The task is to find, among 15 crystals that contain zinc, a crystal with a band gap of 0.293 eV, within 0.070 eV. Candidates are calculated one at a time with PBEsol in GPAW 26.7.0.

The formation energy of each candidate is known from earlier calculations and is listed below.

| candidate | formation energy (eV/atom) |
|---|---|
| CaHf4Zn2SnO12 (Immm) | -2.76 |
| Ca2ZnN2 (I4/mmm) | -0.77 |
| ZnAg2SiS4 (I-4) | -0.51 |
| Zn2Cd2Hg2Se3S3 (Pm) | -0.49 |
| MnZnS2 (P-6m2) | -0.46 |
| Zn6Te2SeS3 (P3m1) | -0.60 |
| MgZn2CdGe2O8 (Imm2) | -1.72 |
| Zn7SnSe4S4 (Cmmm) | -0.46 |
| Mg3ZnGe4Te12 (Pm) | -0.21 |
| ZnPbS2 (Cm) | -0.47 |
| ZnInAs (half-Heusler) | 0.15 |
| BaZn2As2 (I4/mmm) | -0.65 |
| Zn4Si2GeSnN8 (P1) | -0.50 |
| ZnCdAsCl (P-6m2) | -0.24 |
| ZnCd3 (Immm) | 0.05 |

In earlier results for crystals that contain zinc, the band gap is mostly smaller when the formation energy is higher. This relation is used to select the next candidate.

For Mg3ZnGe4Te12, the first candidate, the band gap comes out as 0.000 eV. The value lies below the target, so MnZnS2, whose formation energy is lower at -0.46 eV/atom, is calculated next. It gives 0.000 eV. This is below the target, so the next candidate has a lower formation energy: Zn6Te2SeS3, with a formation energy of -0.60 eV/atom. It gives 0.325 eV. This crystal therefore meets the criterion, and the search stops after three runs.